Using tblite 0.8.0 with GFN1-xTB, we determine the strain along [001] under uniaxial stress at which the density of Ga3AlAs4 (Cm) comes to 4.722 g/cm³, allowing a tolerance of 0.004 g/cm³. Runs are limited to 0, +1.5, +3 and +4.5 %, and no intermediate settings are available.

A first calculation is made at 0 % and gives 4.753 g/cm³. Physically, stretching a crystal usually lowers its density. As the value so far is too high, the next run was made with +3 %, which yields 4.694 g/cm³. The last two results define a straight line that meets the target at about +1.6 %. At +1.5 %, the nearest setting available, the value is 4.724 g/cm³. This value, 4.724 g/cm³ at +1.5 %, meets the target of 4.722 g/cm³, so three runs were sufficient.

A summary of these runs, in the order in which they were performed, is given in the following table.

| strain (%) | density (g/cm³) |
|---|---|
| 0 | 4.753 |
| 3 | 4.694 |
| 1.5 | 4.724 |